At which share of Se replaced by S does the Debye temperature of Zn2AlAgSe4 (I-42m) reach 250 K, within 4 K? Calculations with PBEsol in the unnamed plane-wave code answer this. The possible settings are 0, 25, 50, 75 and 100 %, and no others.

A first calculation at 50 % yields 279 K.

That is too high, and one run does not show which way to go, so a second run follows at 0 %. It gives 249 K.

The result is within tolerance, which ends the search after two runs.